Adjusting biaxial strain in the (010) plane to reach a specified mean nearest-neighbour distance in TiTaSi2 (P-6m2)

For TiTaSi2 (P-6m2), the biaxial strain in the (010) plane is varied until the mean nearest-neighbour distance comes to 2.6374 Å, within 0.0020 Å. The calculations use PBEsol in GPAW. The available settings are -3.6, -2.4, -1.2 and 0 %, and runs at any other setting are not possible.

At -2.4 %, the result is 2.6243 Å.

Because stretching a crystal usually moves its atoms apart, a value that is too low calls for a move toward -1.2 %. That run gives 2.6361 Å.

This is within the tolerance, and the search ends after two runs.